## Finding the pressure that gives Sr2MgTeO6 (P4/mmm) the wanted volume per atom

At which pressure does the volume per atom of Sr2MgTeO6 (P4/mmm) reach 12.71 Å³, within 0.03 Å³? I answer this question with r2SCAN calculations in VASP 6.6.1. I can only run the calculation at the following settings: 0, 2, 4 and 6 GPa.

My first run is at 0 GPa. The result is 12.92 Å³. My result is too high at this point. Since pressure lowers the volume per atom, the next setting should be 2 GPa. It gives 12.71 Å³. The result is close enough to the target, so I end the search after two runs.